We want the share of Br replaced by I at which GaCuBr4 (C2/m) has a formation energy of -0.73 eV/atom, within 0.01 eV/atom. The calculations for this are done with PBE+D3(BJ) in VASP. The available settings are 0, 25, 50, 75 and 100 %, and runs can only be done at these values.

Our first run is at 100 %. It gives -0.53 eV/atom.

Here is what we know so far: the first run used the end of the range, and its value is too high. The remaining settings all lie on one side of it. Trying 75 % next, we get -0.58 eV/atom.

The value moved towards the target but did not reach it, so we continue to 50 % and get -0.63 eV/atom.

A straight line through the last two runs reaches the target at about 0 %. The nearest setting available is 0 %, and it gives -0.73 eV/atom.

We have hit the target of -0.73 eV/atom closely enough, so no more runs are needed. In total the search took four runs.